## Picking a crystal from crystals that contain sulfur to match a set volume per atom

Question: which of these 12 crystals that contain sulfur reaches a volume per atom of 21.8 Å³, within 0.3 Å³? I answer it by calculating candidates one by one with r2SCAN in the unnamed plane-wave code.

The mean atomic mass of each candidate is already known and listed below.

| candidate | mean atomic mass (u) |
|---|---|
| Zn6Se5S (P31m) | 68.27 |
| Ca2Zr2S3O3 (Fmm2) | 40.68 |
| LaS (rock salt) | 85.48 |
| SO3 (Pnma) | 20.01 |
| BaTiS3 (cubic perovskite) | 56.28 |
| AlAgS2 (P6_3/mmc) | 49.74 |
| HgS (rock salt) | 116.33 |
| Zn3HgS4 (P3m1) | 65.62 |
| LiNbS3 (R3c) | 39.21 |
| TiPbS3 (P4mm) | 70.25 |
| ZnS (R3m) | 48.72 |
| Pb2SeS (P4/nmm) | 131.36 |

I choose using a trend from earlier results for crystals that contain sulfur: where the mean atomic mass is higher, the volume per atom is mostly larger as well. The first candidate is LiNbS3. Its volume per atom is 19.5 Å³. The value is too low, so the next candidate is BaTiS3, with a higher mean atomic mass of 56.28 u. It yields 22.4 Å³. A straight line through the last two results puts the target at a mean atomic mass of about 52.75 u. Of the crystals left, AlAgS2 comes nearest (49.74 u), and it gives 19.7 Å³. I made three runs in total. Taken together with the guiding rule, they narrow the mean atomic mass of the wanted crystal to the range between 49.74 u and 56.28 u. Among the candidates still untried, none has a mean atomic mass there, so I end the search without a result. The closest value was 22.4 Å³, for BaTiS3.